### Matching a wanted band gap within crystals that contain zinc

This section looks for a band gap of 2.42 eV, within 0.06 eV, among 15 crystals that contain zinc. We compute the band gap of each candidate separately, with B3LYP in VASP. The geometries come from an earlier relaxation with PBE.

The known mean atomic mass of the candidates is as follows.

```
candidate	mean atomic mass (u)
ZnCdSe2 (P6_3mc)	84
Zn3TeSeS (P3m1)	72
MgZn3Cd2O6 (C2)	45
MgZnF4 (Cmmm)	28
Zn2CdHgSe4 (P3m1)	95
ZnCdO2 (P-4m2)	52
Zn2TeSe (R3m)	84
ZnSiN2 (P3m1)	30
ZnCdTeSe (Pmm2)	96
NdTaZnPbO6 (F-43m)	69
ZnCdO2 (Pmc2_1)	52
Zn4SnS5 (I-4m2)	54
ZnCd3O4 (P-43m)	58
Zn4HgS5 (I-4m2)	62
HgZnTe2 (P-4m2)	130
```

Earlier results for crystals that contain zinc show that those with a higher mean atomic mass mostly have a smaller band gap. This guides the choice of candidate.

First comes Zn2TeSe. Its result is 1.72 eV. Too low. The next candidate should have a lower mean atomic mass. Zn3TeSeS, at 72 u, gives 1.57 eV. Zn3TeSeS does not follow the rule of thumb. Its result is further from the target. Other factors besides the mean atomic mass must matter. We go on. Since the result is too low, Zn4SnS5 comes next. Its mean atomic mass of 54 u is lower. The calculation gives 2.08 eV. By a straight line through the last two results, the target needs a mean atomic mass of about 42 u. We pick MgZn3Cd2O6, whose mean atomic mass of 45 u is closest. It gives 2.44 eV. This is the crystal that was sought.